Among 13 crystals that contain strontium, we are looking for a Young's modulus of 91.69 GPa, within 10.00 GPa, calculating one candidate after another with PBE in the unnamed plane-wave code. Earlier calculations already give the formation energy of each candidate, listed below.

| candidate | structure | formation energy (eV/atom) |
|---|---|---|
| SrCaTi2O6 | Pmm2 | −3.118 |
| SrEu3O4 | Pm-3m | −2.760 |
| Sr4In2PN | Amm2 | −0.567 |
| SrMn2O4 | I4_1/a | −2.082 |
| SrCa2F6 | I4/mmm | −3.913 |
| BaSrGe2O6 | P4/mmm | −2.108 |
| SrCa5 | C2/m | 0.010 |
| SrCaZr2O6 | Cmmm | −3.241 |
| SrGe2PbO6 | P4/mmm | −1.717 |
| Sr2MgNb2PbO9 | P-3m1 | −2.637 |
| Sr3BAsO3 | P6_3/mmc | −2.358 |
| Ba3Sr | Fm-3m | 0.004 |
| BaSrCd4Sb4 | P2/m | −0.537 |

In earlier results for crystals that contain strontium, those with a higher formation energy have tended to show a lower Young's modulus, and we use that to choose the next candidate. The first candidate is SrCaTi2O6, and it gives 147.40 GPa. To bring the value down to the target, we chose a crystal with a higher formation energy, namely Sr3BAsO3 at −2.358 eV/atom. The result is 89.35 GPa. This crystal meets the target of 91.69 GPa, which completes the search.